A mean nearest-neighbour distance of 2.27 Å, within 0.04 Å, is looked for among 10 crystals of space group P-3m1. Candidates are calculated singly with PBE in GPAW.

Known values of mean atomic mass for all candidates are given in the following table.

| candidate | mean atomic mass (u) |
|---|---|
| TaAl4C4 | 37 |
| Ba2ZrHfTe6 | 131 |
| SiCO4 | 17 |
| Si3C | 24 |
| Cs3Sb2Br9 | 97 |
| Ge2PbSe3 | 98 |
| VMnBi2 | 131 |
| InTl2CuCl6 | 80 |
| HfTa5C6 | 96 |
| ScInN2 | 47 |

Earlier results for crystals of space group P-3m1 show that those with a higher mean atomic mass mostly have a larger mean nearest-neighbour distance. This was used to guide the choice of candidates.

A first calculation for VMnBi2 yields 2.85 Å. The result is above the target. HfTa5C6, whose mean atomic mass is lower (96 u), is calculated next, and 2.24 Å is obtained. This crystal is therefore the one that was sought, and the search ends after two runs.